For FeNi (R-3m), the density of states near the Fermi level depends on the biaxial strain in the (0001) plane. The aim is a density of states near the Fermi level of 0.968 states/eV per atom, within 0.004 states/eV per atom. We calculate it with PBE in SIESTA 5.4.2. Runs are possible at 0, +0.5, +1 and +1.5 %, and at no other setting.

At 0 %, the starting point, the value is 0.917 states/eV per atom. The value from the first run is too low. That run used the outermost setting, so nothing lies further in that direction. We therefore turn to +1 %, and obtain 0.967 states/eV per atom. The target of 0.968 states/eV per atom is thus met. The search required two runs.